To establish the pressure at which the volume per atom of CrMo3N4 (P-3m1) equaled 9.046 Å³ to within 0.020 Å³, a series of PBEsol calculations was run in the unnamed code. Only the settings 0, 5, 10 and 15 GPa were available for the calculations.

The starting point was 15 GPa, with a result of 9.004 Å³. The result was too low, so the next setting was taken on the side indicated by the relation that pressure lowers the volume per atom. 5 GPa was then calculated, giving 9.230 Å³. The results at 5 GPa and 15 GPa bracketed the target. A run at 10 GPa, within this interval, gave 9.113 Å³. No setting satisfied the tolerance. The target of 9.046 Å³ fell between the results for 10 GPa and 15 GPa, which are neighbours among the available settings. 15 GPa gave the nearest value, 9.004 Å³. A straight-line interpolation between the two results reached the target at about 13.1 GPa.